**Selection by effective electron mass among crystals that contain antimony**

Among 11 crystals that contain antimony, one with an effective electron mass of 0.823 mₑ, within 0.010 mₑ, is sought. The effective electron mass is calculated for one candidate at a time at the PBE+D3(BJ) level with Quantum ESPRESSO 7.5. The following table lists the candidates together with their band gap, taken from earlier calculations.

| candidate | structure | band gap (eV) |
|---|---|---|
| Sb2AsPO8 | Pm | 3.2 |
| Na3Sb | Fm-3m | 0.6 |
| BiSbS2I2 | Pmc2_1 | 1.6 |
| Sb4S4I3Br | Pm | 1.5 |
| HgSbS3 | P-1 | 0.8 |
| BiSbTeSe2 | R-3m | 0.3 |
| Al2SbAs | P-4m2 | 0.7 |
| Sb2IBrO2 | P4mm | 1.2 |
| InB5Sb3N3 | C2 | 0.4 |
| BiSb3Br4O4 | I4mm | 1.6 |
| InSbS3 | C2/m | 1.0 |

Earlier results for crystals that contain antimony show that a larger band gap mostly goes with a larger effective electron mass, and this trend is used to guide the choice of candidates.

For InB5Sb3N3, chosen as the starting candidate, the effective electron mass is found to be 0.470 mₑ.

As the result is too low, BiSbS2I2 is calculated next, its band gap of 1.6 eV being larger. It yields 0.320 mₑ.

The value obtained for BiSbS2I2 does not follow the expected trend, suggesting that factors other than band gap play a role. Further candidates are calculated. A larger band gap is sought next because the value is too low, and Sb2AsPO8, with a band gap of 3.2 eV, gives 0.818 mₑ.

With this value, the target of 0.823 mₑ is reached, and this crystal was taken as the answer after three runs.